At which thickness of a film with (11-20) faces does the density of states near the Fermi level of TiTaCN (R3m) come to 0.390 states/eV per atom, within 0.004 states/eV per atom? This is found out here by a series of calculations with r2SCAN, carried out in the unnamed code. The crystal structures used here had been relaxed beforehand with a different method, PBEsol. It should be kept in mind that runs are possible at 4.6, 6.1, 7.7 and 9.2 Å and at no other settings.

To begin with, a calculation is made at 4.6 Å. It gives 0.437 states/eV per atom.

The first run was made at an end of the range, and the value obtained was too high. Only the settings on one side therefore remain, so 7.7 Å is tried next. It gives 0.380 states/eV per atom.

The target is enclosed by the results at 4.6 Å and 7.7 Å. For this reason 6.1 Å, between them, is tried next. It gives 0.390 states/eV per atom.

With 0.390 states/eV per atom at 6.1 Å, the target of 0.390 states/eV per atom is met, after three runs in total.